# Looking through crystals of space group Fd-3m to match a required volume per atom

Among 14 crystals of space group Fd-3m, the aim was to find one with a volume per atom of 11.2 Å³, within 0.7 Å³. Each candidate was calculated separately with r2SCAN in the unnamed plane-wave code. The known mean atomic mass of the candidates is listed in the next table.

```
candidate  mean atomic mass (u)
Gd2Ti2O7                  47.48
Ga3Te4                   102.80
TaNbC2                    74.47
PbS2                      90.44
Ni3O4                     34.30
KTe2O6                    43.37
Ni3S4                     43.47
NaTe2O6                   41.58
Zr2C                      64.82
Ta2C                     124.64
In2Sn2O7                  52.64
HfTe2                    144.56
Si2C                      22.73
Sn3N4                     58.88
```

Earlier results showed a trend for crystals of space group Fd-3m: those with a higher mean atomic mass mostly had a larger volume per atom. This guided which candidate was tried.

1. The search began with Ga3Te4. Its volume per atom came out as 28.8 Å³.
2. The value was too high. The next candidate therefore had a lower mean atomic mass: Si2C, with 22.73 u, which gave 11.0 Å³.

This matched the target of 11.2 Å³, and the search was stopped.